Task: find the strain along [110] under uniaxial stress at which the maximum zone-centre phonon frequency without LO shift of ZrO2 (P4_2/nmc) reaches 632 cm⁻¹, within 1 cm⁻¹. Each trial is a PBEsol calculation in VASP 6.6.1. Runs can only be set up at the following settings: 0, +1, +2 and +3 %.

At 0 %, the first run gives 641 cm⁻¹. Since the starting setting was an extreme one and its result came out too high, the search can only move in one direction. Trying +1 % gives 639 cm⁻¹. That moved in the right direction, though not far enough. Going further, to +2 %, gives 636 cm⁻¹. A straight line through the last two runs reaches the target at about +3.3 %. The nearest available setting is +3 %, which gives 632 cm⁻¹. With this, the result is within the tolerance and we stop after four runs.